Which of the films with (100) faces has the wanted electron affinity

PBEsol calculations in GPAW 26.7.0 are run one candidate at a time to find which of 11 films with (100) faces has an electron affinity of 2.0 eV, within 0.1 eV.

Each candidate's band gap, known from earlier calculations, is given in the following table.

| candidate | crystal structure | film | band gap (eV) |
|---|---|---|---|
| Na5Br2Cl3(100) | C2/m | 13.6 Å | 4.4 |
| PbSnS2(100) | C2/m | 20.6 Å | 0.4 |
| AlIn2P3(100) | I-4m2 | 8.1 Å | 1.2 |
| Ga2In3Sb5(100) | C2 | 15.1 Å | 0.6 |
| CaTiO3(100) | Pnma | 10.9 Å | 2.8 |
| Ga2SeS(100) | Pmn2_1 | 3.7 Å | 1.1 |
| Pb2SeS(100) | Pmn2_1 | 4.3 Å | 1.6 |
| Al2In3As5(100) | Imm2 | 4.2 Å | 1.6 |
| RbTlO(100) | P4/nmm | 5.1 Å | 1.3 |
| Al5AsP4(100) | Imm2 | 5.8 Å | 0.3 |
| In3AsP2(100) | I-4m2 | 4.2 Å | 1.6 |

For films with (100) faces, earlier results indicate that the electron affinity is mostly smaller where the band gap is larger, which informs the choice of candidate.

First, AlIn2P3(100) is calculated, giving 4.2 eV. Too high. Next comes Na5Br2Cl3(100), whose band gap is larger at 4.4 eV, and it gives 2.0 eV. This meets the target: Na5Br2Cl3(100) gives 2.0 eV, after two runs.